**Finding the pressure at which Ti3Co3Si2Ge (P-62m) reaches a target mean nearest-neighbour distance**

The task is set for Ti3Co3Si2Ge (P-62m). At which pressure does its mean nearest-neighbour distance come to 2.3336 Å, within 0.0020 Å? Calculations with LDA in CP2K are used to answer this. Available settings: 0, 3, 6 and 12 GPa. No other settings can be run.

The search is started at 0 GPa. The result is 2.3736 Å. The present value is too high. The side to search is set by a known relation: pressure usually brings the atoms closer together. Accordingly 6 GPa is used. It yields 2.3525 Å. From a linear estimate, the target is expected near 11.4 GPa. So 12 GPa is used, as the closest setting. The result is 2.3335 Å. The target of 2.3336 Å is therefore reached within the tolerance. The search stops here.

The following table shows all runs described so far. Earlier runs are placed first.

| pressure (GPa) | mean nearest-neighbour distance (Å) |
|---|---|
| 0 | 2.3736 |
| 6 | 2.3525 |
| 12 | 2.3335 |